Finding the biaxial strain in the (0001) plane that gives CdS (wurtzite) the right mean nearest-neighbour distance

At what biaxial strain in the (0001) plane does CdS (wurtzite) arrive at a mean nearest-neighbour distance of 2.551 Å, give or take 0.001 Å? The search below answers this with PBE calculations in VASP. Runs are available at -2.4, -1.6, -0.8 and 0 % and at no other settings.

The search begins at 0 %, where the result is 2.568 Å.

So far the result is too high. Physics offers a guide here: stretching a crystal usually moves its atoms apart. Following that hint, the next run uses -1.6 % and yields 2.551 Å.

That is within the tolerance, so the search ends there, after two runs.